Searching crystals of space group P-42m for a target elastic constant C44

Among 8 crystals of space group P-42m, we seek one whose elastic constant C44 equals 29.9 GPa within 1.0 GPa. The elastic constant C44 is computed with SevenNet-0 in SevenNet 0.13.0, for a single candidate per run.

Previous calculations provide the mean nearest-neighbour distance of all candidates, and we summarise them in the table that follows.

```
candidate  mean nearest-neighbour distance (Å)
Ga4SbAsP2                               2.4425
MgZn6CdS8                               2.3870
In4SbAsP2                               2.6466
ScGa2InN4                               2.0335
MgZn2CdO4                               2.0355
Al4SbAsP2                               2.4371
ZrHf2NbO8                               2.0479
YGa2InN4                                2.0663
```

For crystals of space group P-42m, earlier results indicate that the elastic constant C44 is mostly lower when the mean nearest-neighbour distance is larger. The next candidate is chosen with this in mind.

1. We start with Al4SbAsP2 and obtain an elastic constant C44 of 38.9 GPa.
2. We are above the target and go to a larger mean nearest-neighbour distance: the calculation for In4SbAsP2, with a mean nearest-neighbour distance of 2.6466 Å, yields 17.7 GPa.
3. The result is below the target. We therefore choose a candidate with a smaller mean nearest-neighbour distance, namely Ga4SbAsP2 (2.4425 Å), and obtain 29.7 GPa.

That meets the target of 29.9 GPa, so the search stops with this crystal.